# Finding the pressure that gives ZnHgSeS (R3m) a chosen maximum zone-centre phonon frequency without LO shift

At which pressure does the maximum zone-centre phonon frequency without LO shift of ZnHgSeS (R3m) reach 431.49 cm⁻¹, within 1.00 cm⁻¹? Calculations with Stillinger-Weber in LAMMPS answer this. The choice is limited to 0, 1, 2 and 4 GPa, since runs are possible only there.

At 0 GPa, the first run gives 425.26 cm⁻¹. Too low at the end of the range: the first run leaves only one side to search. Running 2 GPa next gives 437.47 cm⁻¹. A straight line through the last two runs reaches the target at about 1.0 GPa. The nearest available setting, 1 GPa, gives 431.50 cm⁻¹. This is within the tolerance, so the search ends after three runs.